Target: a linear thermal expansion coefficient at 300 K of 29.89 ×10⁻⁶/K, within 0.80 ×10⁻⁶/K. Candidates: 11 crystals of space group I4/mmm. Method: PET-OMAD-S in UPET 0.3.1, one candidate per run. Values of Debye temperature for each candidate, from earlier calculations, are listed below.

```
candidate  elastic Debye temperature (K)
Al3Ag                                309
TaMo2                                338
CaNi2Ge2                             324
V2Al                                 478
NbMo2                                376
K2HgO2                               208
YRu2P2                               486
Ba2SnO4                              366
LuCu2Si2                             365
CaNi2As2                             315
CaPd2Si2                             342
```

In earlier results for crystals of space group I4/mmm, Debye temperature and linear thermal expansion coefficient at 300 K mostly change in opposite directions. Candidates are chosen accordingly.

The search starts with TaMo2, which gives 5.28 ×10⁻⁶/K. Below target. Next is K2HgO2, with a lower Debye temperature (208 K). Result: 29.90 ×10⁻⁶/K. This is the required crystal. The search is complete after two runs.